At what biaxial strain in the (0001) plane does Ga2Ge2S5 (P-3m1) get a mean nearest-neighbour distance of 2.472 Å, within 0.001 Å? Calculations with r2SCAN+rVV10 in VASP answer that. Settings other than -3.6, -2.4, -1.2 and 0 % could not be run, so only those values are covered.

First try: -1.2 %, which gives 2.491 Å. The value so far is too high. Since stretching a crystal usually moves its atoms apart, the next setting to try is -2.4 %, which gave 2.482 Å. From a linear estimate through the last two runs, the target should be near -3.7 %. The closest available setting, -3.6 %, gives 2.472 Å. That is within tolerance of the target, so the search stops here.